**Search over biaxial strain in the (100) plane for the wanted minimum direct gap of Si3Ge3N8 (C2)**

For Si3Ge3N8 (C2), we are looking for the biaxial strain in the (100) plane that gives a minimum direct gap of 2.94 eV within 0.02 eV. Each run is a PBEsol calculation in VASP 6.6.1. For now, the set of settings we can run is limited to 0, +1.5, +3 and +4.5 %.

Starting from 0 %, we get 3.03 eV. A value that is too high from the very end of the range narrows things down to one side. Our next run therefore used +3 %, and it returned 2.77 eV. A straight line through the last two runs reaches the target at about +1.0 %. The nearest setting we can use is +1.5 %, which gives 2.95 eV. That is within the tolerance, so the search ends here after three runs.

For reference, the full set of runs follows in the order they were carried out.

| strain (%) | minimum direct gap (eV) |
|---|---|
| 0 | 3.03 |
| 3 | 2.77 |
| 1.5 | 2.95 |